Calculations with r2SCAN+SOC in the unnamed code are used to determine the thickness of a film with (0001) faces at which In3Ni2 (P-3m1) reaches a density of states near the Fermi level of 0.47 states/eV per atom, allowing a deviation of 0.02 states/eV per atom. The calculations start from crystal structures that had already been relaxed with PBE. Calculations are available only at 5.4, 10.7, 16.1 and 21.5 Å, so the answer can be given only in terms of these settings.

At 5.4 Å, the initial run produces 0.68 states/eV per atom. The opening run used a setting at the limit of the range, and its value turned out to be too high. This left only one side of the range open, so the search moved on to 16.1 Å, where the value was 0.36 states/eV per atom.

With the target lying between the values found at 5.4 Å and 16.1 Å, the search continues at 10.7 Å, between these two settings, where the result is 0.47 states/eV per atom. Since this agrees with the target of 0.47 states/eV per atom within the tolerance, no further runs are needed.